Among 11 crystals that contain indium, which one reaches an effective electron mass of 0.15 mₑ, within 0.01 mₑ? Calculations with mBJ in VASP go through them one at a time. Before these calculations, the crystal structures were relaxed with PBE.

Earlier calculations already give the minimum direct gap of each candidate:

```
candidate          minimum direct gap (eV)
GaInCu2O4 (P-3m1)                     1.69
YInN2 (R-3m)                          2.77
ScInO3 (Cm)                           4.07
GaInP2 (R3m)                          1.50
Be2InN2Cl (P-6m2)                     1.60
ScAl2InN4 (Pm)                        3.13
AlGa3In2N6 (Pm)                       1.52
Al2InBN4 (Pm)                         2.88
AlGaIn2O6 (R3)                        3.83
AlGa2InSb4 (Pm)                       0.34
AlInO3 (R32)                          4.34
```

Previous results for crystals that contain indium point to a simple pattern. Where the minimum direct gap is larger, the effective electron mass is mostly larger as well, and the search follows that. First up is AlInO3, which gives 0.35 mₑ. Above target. Next is YInN2, chosen for its smaller minimum direct gap (2.77 eV), and it gives 0.24 mₑ. A linear estimate from the last two results points to a minimum direct gap of about 1.49 eV. The closest remaining candidate is GaInP2 (1.50 eV), which gives 0.14 mₑ. This is the crystal we were looking for, found after three runs.